**On the pressure required for a given band gap in Zn2SeS (P3m1)**

This page records a search for the pressure that brings the band gap of Zn2SeS (P3m1) to 2.180 eV (tolerance 0.007 eV), using r2SCAN+D3(BJ) as implemented in the unnamed code. Runs can be carried out at 0, 1, 2 and 3 GPa and at no other settings.

At 3 GPa, the initial calculation yields 2.231 eV. The value from the first run, taken at an end of the range, was too high. Since the search cannot go further in that direction, it proceeds to 1 GPa, where the value is 2.133 eV. A linear estimate from the last two results places the target near 2.0 GPa, so the next run is made at 2 GPa, yielding 2.183 eV. As this lies within the tolerance around the target value, 2.180 eV, the search stops here after three runs.